A band gap of 1.7 eV, to within 0.2 eV, is the aim of a search among 14 crystals that contain sodium. Candidates are calculated one at a time with PBE0@PBE in GPAW. Structures relaxed previously with PBEsol were used for these calculations.

Each candidate is listed below with its mean atomic mass, known in advance.

```
candidate	structure	mean atomic mass (u)
NaInS2	R-3m	50.5
NaHO	Pbcm	13.3
Na2MgGeO4	C2/m	25.9
NaSbTe2	R-3m	100.0
NaPCO	R3m	20.5
NaBrF6	R-3	27.1
NaLiAg2Cl4	Pmm2	48.4
NaSbF6	Fm-3m	32.3
KNaF2	P4/mmm	25.0
NaMgF3	cubic perovskite	20.9
KNaAl2Te4	I422	78.3
NaO3F	P2_13	18.0
NaLiS2	P6_3/mmc	23.5
Na2HCl	R-3m	20.6
```

Earlier results for crystals that contain sodium show that a higher mean atomic mass mostly goes with a smaller band gap. This is used to guide the choice. For Na2HCl, taken first, the band gap is found to be 5.8 eV. Too high a value is obtained, so the search moves to a higher mean atomic mass. For KNaAl2Te4, with 78.3 u, the result is 2.8 eV. Linear estimation from the last two results gives a mean atomic mass of about 99.5 u. The nearest remaining candidate, NaSbTe2 (100.0 u), is calculated and gives 1.8 eV. The crystal sought is thus found after three runs.